## Search among crystals that contain tungsten for a crystal with the wanted density of states near the Fermi level

Which of 12 crystals that contain tungsten has a density of states near the Fermi level of 0.64 states/eV per atom, within 0.02 states/eV per atom? We calculate the density of states near the Fermi level for one candidate at a time with PBEsol in the unnamed code. The table below lists the known mean atomic mass for every candidate.

```
candidate,structure,mean atomic mass (u)
WP,WC type,107
Cr2WP3,P-6m2,63
WAs2,I4/mmm,111
TaWO4,Cmmm,71
WMo2C3,P-6m2,69
VW2Si6,Fmmm,65
TaNbRu3W,P4mm,127
NbWO4,Cmmm,57
Nb4WMo5,P4/mmm,104
HfTiWC2,R3m,87
Zr2W2C3,R3m,84
RuW,WC type,142
```

The choice follows a trend in earlier results for crystals that contain tungsten: where the mean atomic mass is higher, the density of states near the Fermi level is mostly higher as well. The search begins with NbWO4. Its density of states near the Fermi level comes out at 0.48 states/eV per atom. To bring the result up toward the target, we choose a higher mean atomic mass: TaWO4 with 71 u, giving 0.44 states/eV per atom. The result for TaWO4 increases the distance to the target, against expectation from its mean atomic mass. The search proceeds with other candidates. To bring the result up toward the target, we choose a higher mean atomic mass: Nb4WMo5 with 104 u, giving 0.59 states/eV per atom. The last two results suggest, by a linear estimate, a mean atomic mass of about 115 u, so the next candidate is WAs2 (111 u). Its result is 0.63 states/eV per atom. This crystal matches the target of 0.64 states/eV per atom, so no further candidate is needed.